Screening crystals of three elements by shear modulus

Which of 12 crystals of three elements has a shear modulus of 72.8 GPa, within 7.0 GPa? I worked through them one at a time with r2SCAN calculations in VASP. For each candidate, the mean nearest-neighbour distance is known from earlier calculations and is shown below.

```
candidate         structure  mean nearest-neighbour distance (Å)
Cs2PtF6               Fm-3m                               2.2334
K4CdP2                 R-3m                               2.9159
TiSiO4                 Cmmm                               1.8216
Al6AsN5                P31m                               1.9363
WSiGe                  I4mm                               2.6167
Cd3Se2S               I-4m2                               2.6073
CsPbCl3    cubic perovskite                               3.0591
GaInP2                 P3m1                               2.4131
LaCuO3     cubic perovskite                               2.0805
GaBAs2                P-4m2                               2.2175
AlB3N4                 Amm2                               1.6011
Al3Ni4Sn              Im-3m                               2.5444
```

Among crystals of three elements, a larger mean nearest-neighbour distance has mostly gone with a lower shear modulus in earlier results. I relied on that when picking candidates.

For Cd3Se2S, my first candidate, the shear modulus is 15.7 GPa. To bring the value up, Cs2PtF6 is chosen for its smaller mean nearest-neighbour distance (2.2334 Å). Result: 7.6 GPa. That result for Cs2PtF6 goes against the trend, so the mean nearest-neighbour distance alone doesn't decide it. I continued from this point. To bring the value up, TiSiO4 is chosen for its smaller mean nearest-neighbour distance (1.8216 Å). Result: 160.8 GPa. Fitting a straight line to the last two results, the target should be at a mean nearest-neighbour distance of roughly 2.0581 Å. The closest remaining candidate is LaCuO3 (2.0805 Å), which gives 97.0 GPa. A straight line through the last two results puts the target at a mean nearest-neighbour distance of about 2.1787 Å. Of the candidates left, GaBAs2 comes nearest with 2.2175 Å, and it gives 73.3 GPa. That matches 72.8 GPa, so this is the crystal I was after, found in five runs.